### Ionisation energy across films that contain phosphorus: locating a match

Here 11 films that contain phosphorus are searched for an ionisation energy of 5.152 eV, within 0.030 eV. r2SCAN runs in GPAW take them one after another.

Earlier calculations give the band gap of each candidate:

```
candidate         crystal structure    film  band gap (eV)
AlTlAsP(11-20)                 P3m1  12.3 Å          0.791
B3P2N(100)                     Imm2   7.5 Å          1.219
BP(10-10)                  wurtzite  11.0 Å          0.731
Al4InSb4P(100)                  I-4  14.4 Å          0.665
In5Sb3P2(100)                  Imm2   6.6 Å          0.614
In3As2P(100)                   Imm2   6.4 Å          0.786
Cd2PCl(11-20)                  P3m1   6.4 Å          1.451
Al2In3As3P2(010)                 Cm   8.3 Å          1.639
Al3As2P(010)                   Imm2  17.9 Å          1.359
ZnSiP2(110)                   I-42d   5.7 Å          0.496
BiPO4(001)                     Cmcm   3.6 Å          3.559
```

The choice rests on earlier results for films that contain phosphorus. There, the ionisation energy is mostly higher where the band gap is larger. The first candidate is In3As2P(100). Its ionisation energy comes out as 5.225 eV. Too high. A crystal with a smaller band gap comes next: BP(10-10), at 0.731 eV. It gives 5.164 eV. That matches 5.152 eV within the tolerance, so this is the crystal.